**Finding the biaxial strain in the (110) plane that gives SnO2 (rutile) a chosen minimum direct gap**

We look for the biaxial strain in the (110) plane that brings the minimum direct gap of SnO2 (rutile) to 2.85 eV, allowing a tolerance of 0.05 eV. The calculations use HSE06@PBE in GPAW. The crystal structures had been relaxed beforehand with a different method, PBE. Calculations are available only at -2.4, -1.2, 0, +1.2 and +2.4 %, so the answer has to be one of these settings.

The search opens with a run at -1.2 %, which gives 2.60 eV. The value is below the target. With only one point we cannot tell the direction, so we try -2.4 % as well, which gives 2.86 eV. We have thus reached 2.85 eV within the tolerance, and the search finishes here. If we interpolate between the runs, we find that precisely 2.85 eV corresponds to about -2.35 %.